Finding the strain along [1-100] under uniaxial stress at which Ni (hcp) reaches a wanted uniaxial stress

For Ni (hcp), we ask which strain along [1-100] under uniaxial stress gives a uniaxial stress of 2.3 GPa, with a tolerance of 0.5 GPa, and answer it with LDA runs in CP2K. Runs can be performed at -1.6, -0.8, +0.8 and +1.6 %, but not at any intermediate setting.

We start at −1.6 %, which gives −5.1 GPa.

The result so far is too low. Since more stretching needs more tensile stress, we move to −0.8 %, which gives −2.5 GPa.

A straight line through the last two runs reaches the target at about +0.68 %. The nearest available setting, +0.8 %, gives 2.3 GPa.

This is within the tolerance, so the search ends here after three runs.

Here is the full list of runs, in the same order as they were made.

```
strain (%)  uniaxial stress (GPa)
−1.6                         −5.1
−0.8                         −2.5
0.8                           2.3
```